**Control of mean nearest-neighbour distance in TiAlBi2O6 (I4/m) by pressure**

This memo describes a search for the pressure at which TiAlBi2O6 (I4/m) has a mean nearest-neighbour distance of 2.0096 Å, with a tolerance of 0.0020 Å. The calculations use PBEsol in CP2K. Calculations are available only at the following settings: 0, 3, 6 and 12 GPa.

The search begins at 0 GPa, which gives 2.0495 Å.
The value so far is too high. Since pressure usually brings the atoms closer together, the next run uses 6 GPa, which gives 2.0276 Å.
A linear estimate from the last two runs places the target near 10.9 GPa. The run is therefore made at 12 GPa, the closest available setting, and gives 2.0085 Å.
This is within the tolerance of the target, and the search ends.